### The pressure at which AlInSbP (Pmm2) reaches a target lattice parameter a

We want to find the pressure at which the lattice parameter a of AlInSbP (Pmm2) reaches 4.183 Å, within 0.002 Å. To answer this, we run calculations with PBEsol in GPAW. Only the settings 0, 0.5, 1 and 2 GPa are open to us for calculations.

The search starts at 0 GPa, where the result is 4.200 Å. So far the result is too high. We know that pressure usually shortens the lattice parameters. This points to 1 GPa, which yields 4.178 Å.

The runs at 0 GPa and 1 GPa fall on opposite sides of the target. We try 0.5 GPa in between and get 4.189 Å. The target of 4.183 Å lies between the results for 0.5 GPa and 1 GPa, two neighbouring settings, but neither result falls within the tolerance. The closest is 1 GPa, with 4.178 Å. A straight line between the two results reaches the target at about 0.77 GPa.